Tuning the transverse speed of sound of SiGeSn (Cm) through the share of Sn replaced by Pb

This section searches for the share of Sn replaced by Pb at which SiGeSn (Cm) has a transverse speed of sound of 1.596 km/s, within 0.030 km/s. The runs use MACE-MPA-0 in MACE. The data set covers 25, 50, 75 and 100 % and no intermediate settings.

The search opens with a run at 25 %, which gives 2.137 km/s. Starting from an end of the range produced a value that was too high, so all remaining candidates lie on one side. Next in line is 75 %, with a result of 1.810 km/s. That step moved in the right direction without reaching the target. A run at 100 %, further on, gives 1.614 km/s. Since this lies within the tolerance of the target, no further runs are needed.

For reference, the runs described above appear in the following table in the sequence in which they were performed.

| share replaced (%) | transverse speed of sound (km/s) |
|---|---|
| 25 | 2.137 |
| 75 | 1.810 |
| 100 | 1.614 |